The question in this part is which of 12 crystals that contain aluminium has a bulk modulus of 192.29 GPa, within 5.00 GPa, where the bulk modulus is calculated for one candidate at a time with PET-OMat-S in UPET 0.3.1.

For each of the candidates, the formation energy had already been calculated previously, and the values are listed below.

| candidate | structure | formation energy (eV/atom) |
|---|---|---|
| Al3NiRhIr | P4mm | -0.89 |
| TiAlGa2P4 | Pm | -0.42 |
| Al3Ni5Ge2 | P4/mmm | -0.42 |
| Al2In6PN7 | Cm | -0.18 |
| AlAgTe2 | I-42d | -0.37 |
| TiNbAl2Ni4 | R-3m | -0.53 |
| AlBSbAs | Pc | 0.18 |
| Al2Ga2SbN3 | P3m1 | -0.68 |
| Al2Co | CdI2 type | -0.22 |
| Al4Co2RhRu | I4/mmm | -0.74 |
| Zn2Al2Pd5Pt7 | I-42m | -0.50 |
| Al7InP8 | P-3m1 | -0.28 |

Previous results for crystals that contain aluminium reveal a tendency for a higher formation energy to accompany a lower bulk modulus, and the candidates were chosen with this in mind.

The first calculation was done for Al3Ni5Ge2, and the result is 143.76 GPa.

Because the last result is too low, Al2Ga2SbN3 was taken next, as its formation energy of -0.68 eV/atom is lower, and the calculation gives 97.77 GPa.

The value for Al2Ga2SbN3 moved away from the target instead of toward it, so the formation energy is not the whole story, and further candidates were tried. Because the last result is too low, Al3NiRhIr was taken next, as its formation energy of -0.89 eV/atom is lower, and the calculation gives 190.06 GPa.

Al3NiRhIr meets the target with 190.06 GPa, so the search ends after three runs.